Adjustment of pressure to reach a target Fermi velocity in Fe (bcc)

Calculations with RPBE in VASP are used to find the pressure at which the Fermi velocity of Fe (bcc) comes to 3.90 ×10⁵ m/s, to within 0.01 ×10⁵ m/s. Calculations are available only at 0, 2, 4, 6 and 8 GPa.

Initially, a run is made at 0 GPa. It returns 3.78 ×10⁵ m/s. A value that is too low at the very edge of the range leaves only one direction open. Accordingly, 2 GPa is tried next, with a result of 3.84 ×10⁵ m/s. A linear estimate from the last two runs places the target at about 4.0 GPa. The run is made at 4 GPa, the nearest available setting, and gives 3.90 ×10⁵ m/s. The value is thus close enough to the target of 3.90 ×10⁵ m/s, and the search concludes.

All runs are listed in the following table in the order of their execution.

```
pressure (GPa)  mean Fermi velocity (×10⁵ m/s)
0                                         3.78
2                                         3.84
4                                         3.90
```